## Finding the right biaxial strain in the (010) plane for a chosen mean nearest-neighbour distance in Si3Ge4Sn (Amm2)

The task is to find the biaxial strain in the (010) plane at which Si3Ge4Sn (Amm2) has a mean nearest-neighbour distance of 2.4267 Å, within 0.0010 Å, using PBEsol calculations in CP2K 2026.2. The calculations can only be run at a fixed set of settings: -3, -2, -1 and 0 %.

A first calculation is made at 0 %. It returns 2.4470 Å.

It is well established that stretching a crystal usually moves its atoms apart. Given that the current value is too high, -1 % is the natural next choice, and it yields 2.4376 Å.

A straight line through the last two runs reaches the target at about -2.2 %. The nearest available setting is -2 %, which gives 2.4272 Å.

This lands close enough to the target of 2.4267 Å, and the search stops there.